Adjustment of thickness of a film with (11-20) faces to a target ionisation energy in CdTe (wurtzite)

We determine the thickness of a film with (11-20) faces for which the ionisation energy of CdTe (wurtzite) comes to 5.342 eV, within 0.008 eV, by a sequence of calculations with PBEsol in GPAW 26.7.0. At settings other than 6.9, 9.2, 11.5 and 13.8 Å, no runs could be done.

The first run, at 6.9 Å, gives 5.476 eV. Since the search began at an end of the range and the result there is too high, only one side of the range is left to examine. The calculation at 9.2 Å gives 5.412 eV.

The direction was correct, the step too small. Continuing to 11.5 Å gives 5.347 eV. This result is close enough to the target of 5.342 eV, so the search stops here, after three runs in total.